We want the pressure at which ReWSe4 (P-6m2) has a density of 9.684 g/cm³, give or take 0.030 g/cm³. To find it we run PBE+D3(BJ) calculations with VASP 6.6.1. What we have to work with is a fixed set of settings, namely 0, 1, 2 and 3 GPa.

Our opening run at 3 GPa yields 10.191 g/cm³. What we have so far is too high. Physics helps here: pressure raises the density. Following that, the next setting is 2 GPa, and it gives 10.047 g/cm³. Following a straight line through the last two results lands us near -0.5 GPa. Running at the closest setting, 0 GPa, we get 9.664 g/cm³. That is within the tolerance of the target, so the search stops here.